The task is to find, among 9 crystals that contain scandium, one with an effective hole mass within 0.03 mₑ of 0.99 mₑ. Each candidate requires a separate RPBE calculation in VASP. Crystal structures were relaxed beforehand with PBE.

The band gap of each candidate is known from earlier calculations and is listed below.

| candidate | structure | band gap (eV) |
|---|---|---|
| YSc2Ga2N5 | R3m | 0.9 |
| ScAlO3 | R3c | 4.8 |
| YSc2Al2N5 | R3m | 0.4 |
| YScInN3 | Cmcm | 1.0 |
| Sc2AlInN4 | Cm | 1.4 |
| ScInO3 | R3c | 2.8 |
| YSc2In2N5 | R3m | 1.3 |
| YSc3GaN5 | R3m | 0.4 |
| ScPb2BiO6 | Imm2 | 1.5 |

Among crystals that contain scandium, a larger band gap has in earlier results mostly gone with a larger effective hole mass. The choice of candidates follows this rule. The first run, on YSc2Ga2N5, yields 0.67 mₑ. Too low. Next: ScPb2BiO6, with a larger band gap (1.5 eV). Result: 1.01 mₑ. This crystal is the one sought, and the search ends after two runs.